**Al2Ga5As5P2 (R3m): setting the density by strain along [1-100] under uniaxial stress**

Calculations with GFN1-xTB, run in tblite 0.8.0, are used to find the strain along [1-100] under uniaxial stress at which Al2Ga5As5P2 (R3m) has a density of 4.31 g/cm³ to within 0.01 g/cm³. The available settings are limited to -1.5, 0, +1.5 and +3 %.

First run: 4.34 g/cm³ at 0 %. The value so far is too high. Since stretching a crystal usually lowers its density, the next setting is +1.5 %, which gives 4.31 g/cm³. This is within the tolerance, so the search ends.